Among 11 crystals that contain zirconium, one is sought whose density equals 11.12 g/cm³ within 0.20 g/cm³. The candidates are calculated one after the other with MS2 in VASP. For each candidate, the already known mean atomic mass is listed below.

\begin{tabular}{lr}
\hline
candidate & mean atomic mass (u) \\
\hline
BaZrO3 (cubic perovskite) & 55.3 \\
ZrO2 (fluorite) & 41.1 \\
Zr3Si5C8 (P-4) & 31.9 \\
MgZrO3 (P4mm) & 32.7 \\
ZrHClO (Pmm2) & 35.9 \\
PbZrO3 (cubic perovskite) & 69.3 \\
ZrCdCu2 (Heusler) & 82.7 \\
ZrSi2GeO8 (C2/m) & 29.0 \\
SrCaZr2O6 (I-42m) & 40.6 \\
ZrCu2Hg (Heusler) & 104.7 \\
ZrHfO4 (I4\_1/a) & 55.6 \\
\hline
\end{tabular}

Among crystals that contain zirconium, a higher mean atomic mass has in earlier results mostly gone with a higher density, and the search is guided accordingly. The search begins with ZrCdCu2. Its density is calculated to be 8.73 g/cm³. Since the value is too low, a candidate with a higher mean atomic mass is chosen, namely ZrCu2Hg (104.7 u). The calculation gives 11.11 g/cm³. The result matches the target of 11.12 g/cm³ within the tolerance, so this crystal is the one looked for, found after two runs.